Among 13 crystals that contain carbon, one with a density of 4.27 g/cm³ within 0.20 g/cm³ is sought. The calculations use r2SCAN+SOC in the unnamed code, one candidate at a time. The mean atomic mass is already known for each candidate and is listed below.

<table>
<tr><th>candidate</th><th>structure</th><th>mean atomic mass (u)</th></tr>
<tr><td>Nb3AlC2</td><td>P6_3/mmc</td><td>55.0</td></tr>
<tr><td>Ti7NbC4</td><td>R3m</td><td>39.7</td></tr>
<tr><td>NbC</td><td>rock salt</td><td>52.5</td></tr>
<tr><td>ZrHfC2</td><td>R-3m</td><td>73.4</td></tr>
<tr><td>Zr2Nb4C3</td><td>P-3m1</td><td>65.6</td></tr>
<tr><td>V2C</td><td>CdI2 type</td><td>38.0</td></tr>
<tr><td>GeC</td><td>P6_3mc</td><td>42.3</td></tr>
<tr><td>TiTaC</td><td>P3m1</td><td>80.3</td></tr>
<tr><td>Sc2C</td><td>Fd-3m</td><td>34.0</td></tr>
<tr><td>ZrZnSeC</td><td>P3m1</td><td>61.9</td></tr>
<tr><td>Ti3WC4</td><td>I4/mmm</td><td>46.9</td></tr>
<tr><td>TaMoCN</td><td>Pmm2</td><td>75.7</td></tr>
<tr><td>Ti3AlC2</td><td>P6_3/mmc</td><td>32.4</td></tr>
</table>

Guiding the choice is a rule from earlier results for crystals that contain carbon: a higher mean atomic mass mostly comes with a higher density. Starting with TiTaC, the calculation gives 9.95 g/cm³. Too high. Next is GeC, whose mean atomic mass of 42.3 u is lower, with a result of 5.90 g/cm³. Since the result is too high, Ti3AlC2 is chosen next for its lower mean atomic mass of 32.4 u, and it gives 4.25 g/cm³. Here the result is within the tolerance around the target 4.27 g/cm³, so this is the crystal sought.